Let me now determine at which share of Bi replaced by Sb the volume per atom of LaBi (rock salt) equals 35.4 Å³ to within 0.1 Å³. I calculate it with r2SCAN, running the unnamed code. For this question I work with the settings 0, 25, 50, 75 and 100 % only, because those are the ones at which a run can be done.

To start, I take 0 % and get 36.9 Å³. My first run used a setting at one end of the range, and the value came out too high. That leaves settings on one side only, so I try 50 % next, which gives 36.1 Å³. A linear estimate based on the last two runs points to about 94 %. At 100 %, the nearest available setting, the result is 35.3 Å³. That meets the target 35.4 Å³ within the tolerance, and I stop.